### Finding the biaxial strain in the (001) plane that gives ZnBeTe2 (P-4m2) its target volume per atom

We want the biaxial strain in the (001) plane at which the volume per atom of ZnBeTe2 (P-4m2) comes to 24.73 Å³, give or take 0.04 Å³. Calculations with PBEsol in VASP 6.6.1 should tell us. We can run the calculations at -1.5, -0.75, 0, +0.75 and +1.5 % and at no other settings.

Starting point: -1.5 %, which gives 24.54 Å³. So far the result is too low. We know that stretching a crystal usually gives it more volume, so that points to 0 % as the next setting. It gives 24.93 Å³. A linear estimate from the last two points puts the target near -0.77 %, so we run the closest setting, -0.75 %, and get 24.74 Å³. That result is within the tolerance, which wraps up the search after three runs.